BSb (zinc blende): the share of Sb replaced by As that gives a mean nearest-neighbour distance of 2.2627 Å within 0.0100 Å is sought. Each run uses AM05 in VASP. Runs are possible only at 0, 25, 50, 75 and 100 %.

The first calculation, at 50 %, returns 2.1399 Å. Below target. One run does not show which way to go, so 100 % is tried next: 2.0678 Å. Direction reversed. Run at 0 % returns 2.2657 Å. This result is close enough to 2.2627 Å, and the search ends. For exactly 2.2627 Å, interpolation gives about 1.2 %.